A search among crystals of space group P4/mmm for a chosen maximum zone-centre phonon frequency without LO shift

Which of 12 crystals of space group P4/mmm has a maximum zone-centre phonon frequency without LO shift of 412.6 cm⁻¹, within 30.0 cm⁻¹? The maximum zone-centre phonon frequency without LO shift is calculated for one candidate at a time, with PBEsol in VASP.

The mean nearest-neighbour distance of every candidate is known from earlier calculations. Here they are.

| candidate | mean nearest-neighbour distance (Å) |
|---|---|
| InAgPt2 | 2.824 |
| CaHfAl2O6 | 1.960 |
| MgGeTeSe | 2.838 |
| CsNaNb2O6 | 2.173 |
| CuPt | 2.626 |
| Ti2CN | 2.124 |
| Mg3Ag2P2S | 2.629 |
| Zr2PC | 2.486 |
| ZrPbSeO2 | 2.370 |
| KHf2AlO6 | 2.152 |
| NiPtRu2 | 2.621 |
| RbN3 | 1.657 |

The choice is guided by earlier results. In crystals of space group P4/mmm, a larger mean nearest-neighbour distance mostly comes with a lower maximum zone-centre phonon frequency without LO shift.

The first candidate is CsNaNb2O6. Its maximum zone-centre phonon frequency without LO shift comes out at 796.4 cm⁻¹. That is too high. So a crystal with a larger mean nearest-neighbour distance comes next: ZrPbSeO2, whose mean nearest-neighbour distance is 2.370 Å. It gives 410.6 cm⁻¹. This is within the tolerance. It is the crystal we were looking for.